At what pressure does the lattice parameter b of Ga3InAs2N2 (Pm) reach 3.70 Å, to within 0.01 Å? We answer this with calculations using PBE in VASP 6.6.1. The choice is restricted to 0, 4, 8 and 12 GPa, since these are the only settings at which a run can be made.

We begin at 12 GPa and obtain 3.56 Å.

So far the value is too low. Physics gives a clear hint here: pressure usually shortens the lattice parameters. Following that hint, we move to 4 GPa and obtain 3.65 Å.

The last two points, joined by a straight line, reach the target at about -0.4 GPa. At 0 GPa, the nearest setting, the result is 3.71 Å.

This result lies within the tolerance, which completes the search.